**Reaching a chosen volume per atom in ZnCdTeSe (Pmm2) by adjusting biaxial strain in the (001) plane**

At which biaxial strain in the (001) plane does the volume per atom of ZnCdTeSe (Pmm2) reach 28.20 Å³, within 0.03 Å³? To answer this, calculations with PBEsol in VASP 6.6.1 are run at several settings. A run is possible at each of 0, +1, +2 and +3 %, and these are the only settings we can use.

The search opens with a run at +3 %, and the result is 28.54 Å³. The result up to this point is too high. It is known that stretching a crystal usually gives it more volume, so the setting has to be shifted accordingly, and with +2 % the calculation gives 28.38 Å³. The linear estimate based on the two most recent runs is about +0.9 %. Since +1 % is the nearest setting available, we calculate there and find 28.20 Å³. That is within the tolerance around the target of 28.20 Å³, which brings the search to an end.